The task is to find a crystal with a mean nearest-neighbour distance of 2.77 Å, within 0.03 Å, among 13 crystals that contain barium. Each candidate is calculated separately with MACE-MPA-0 in MACE. We know the mean atomic mass of all candidates beforehand. It is given in the table.

| candidate | structure | mean atomic mass (u) |
|---|---|---|
| BaLaSn2O6 | R32 | 61.0 |
| BaPO3 | P2_1/c | 43.3 |
| BaCaTi2O6 | Fm-3m | 36.9 |
| BaBiAsO6 | P312 | 57.5 |
| Ba2TaSbO6 | P4/mmm | 67.3 |
| BaTiAl2O6 | R32 | 33.5 |
| Ba2TaBiSe6 | Fm-3m | 113.8 |
| BaCaGa4P4 | P-3m1 | 58.0 |
| Ba4ZrHfPb2O12 | I4/mmm | 71.3 |
| BaMgSn2O6 | P4/mmm | 49.5 |
| Ba2Sr2Zr2SnPbO12 | P-4m2 | 57.5 |
| BaSr2Ti3O9 | P-3m1 | 40.0 |
| Ba3Zr2Te3S4 | I4mm | 92.1 |

For crystals that contain barium, previous results link the two properties. A higher mean atomic mass usually comes with a larger mean nearest-neighbour distance. This guides the choice.

Starting with BaCaTi2O6, we obtain 2.15 Å. Since the value is too low, the next candidate should have a higher mean atomic mass. For Ba3Zr2Te3S4 (92.1 u), the result is 2.79 Å. This meets the target of 2.77 Å within the tolerance. The crystal sought has been found after two runs.